At what pressure does the volume per atom of ZnSnSb2 (I-42d) reach 30.1 Å³, within 0.1 Å³? Calculations with SCAN in VASP answer this question. Runs are possible at 0, 1, 2 and 4 GPa and at no other setting.

We begin at 0 GPa. The result is 31.1 Å³.

At this stage the value is too high. Because pressure lowers the volume per atom, the search moves to 2 GPa. The result is 30.0 Å³.

This meets the target of 30.1 Å³ within the tolerance. The search stops after two runs.